## Selecting from crystals that contain vanadium by formation energy

Which of 13 crystals that contain vanadium has a formation energy of -0.39 eV/atom, to within 0.03 eV/atom? We calculate the formation energy with PBE+D3(BJ) in VASP, one candidate at a time. From earlier calculations, the candidates have these values of mean nearest-neighbour distance:

```
candidate  structure  mean nearest-neighbour distance (Å)
VSbAs2Br2      P-6m2                               2.7423
VPt2Se6         C2/m                               2.5149
Zr2VSe4S2       C2/m                               2.5151
VInSe2S2       P-6m2                               2.5628
VPtSe4         P-3m1                               2.5129
TaV2AsS6          Cm                               2.2665
VWMo2Se8       P-6m2                               2.5173
VS2             R-3m                               2.3318
ScVTe10         Amm2                               2.8289
VPt2Te6         C2/m                               2.6977
NbVTe4         P-6m2                               2.7373
TiVSe2S2        P2/m                               2.4075
VW2MoS8         P3m1                               2.3884
```

For crystals that contain vanadium, previous results suggest that the formation energy is mostly higher where the mean nearest-neighbour distance is larger. The choice is guided by this.

Our first choice is VWMo2Se8. Its formation energy is -0.65 eV/atom. Since this falls short, we choose a candidate with a larger mean nearest-neighbour distance, namely VPt2Te6 (2.6977 Å). Its result is -0.31 eV/atom. Too high. The next candidate, VInSe2S2, has a smaller mean nearest-neighbour distance (2.5628 Å) and gives -0.40 eV/atom. So this crystal is the answer, matching -0.39 eV/atom closely enough.